### Searching among films that contain niobium for a chosen density of states near the Fermi level

Among 12 films that contain niobium, the aim is one with a density of states near the Fermi level of 0.798 states/eV per atom, give or take 0.030 states/eV per atom. The density of states near the Fermi level is calculated with PBE in GPAW for one candidate after another.

Earlier calculations already give the mean nearest-neighbour distance of each candidate, as the table shows.

| candidate | crystal structure | film | mean nearest-neighbour distance (Å) |
|---|---|---|---|
| NbMo(010) | Cmmm | 9.2 Å | 2.7324 |
| NbMoC2(001) | – | 9 Å, Mo at the surface | 2.1355 |
| Ta2NbC3(001) | I4/mmm | 20.2 Å | 2.1963 |
| Ta3NbC4(110) | P4/mmm | 11.2 Å | 2.1805 |
| Ti3Ta2NbC6(100) | C2/m | 9.3 Å | 2.1367 |
| TaNbAl6(010) | C2/m | 3.9 Å | 2.6575 |
| Nb3W2Mo(11-20) | P3m1 | 6.8 Å | 2.7350 |
| TiNbSi2(100) | Immm | 3.6 Å | 2.5448 |
| TaNb2C3(10-10) | P-3m1 | 11.0 Å | 2.1266 |
| NbMn2Al(110) | Heusler | 4.2 Å | 2.4660 |
| Ta3Nb(010) | Cmmm | 7.1 Å | 2.8069 |
| TaNbN2(11-20) | P-6m2 | 4.5 Å | 2.0365 |

For films that contain niobium, earlier calculations suggest that the density of states near the Fermi level is mostly higher when the mean nearest-neighbour distance is larger. The choice of candidates follows that trend.

1. The search starts with TiNbSi2(100), which gives 1.151 states/eV per atom.
2. Above the target, then. Next in line is Ta2NbC3(001), chosen for its smaller mean nearest-neighbour distance of 2.1963 Å, and it gives 0.311 states/eV per atom.
3. The last two points suggest, along a straight line, a mean nearest-neighbour distance near 2.3983 Å. Among those left, NbMn2Al(110) is closest at 2.4660 Å, and its result is 0.815 states/eV per atom.

This is the crystal the search was looking for, found after three runs.